Our question concerns WSeS (P-3m1): which strain along [11-20] under uniaxial stress yields a density of 8.83 g/cm³ within 0.01 g/cm³? We proceed by running PBE+D3(BJ) calculations in VASP. Since calculations could be done at -1, 0, +1 and +2 % only, the question must be answered among these values.

A first calculation at 0 % yields 8.77 g/cm³.
Because stretching a crystal usually lowers its density and the current value is too low, the search moves to −1 %. The result there is 8.83 g/cm³.
We have thus reached 8.83 g/cm³ within the tolerance, and the search finishes here.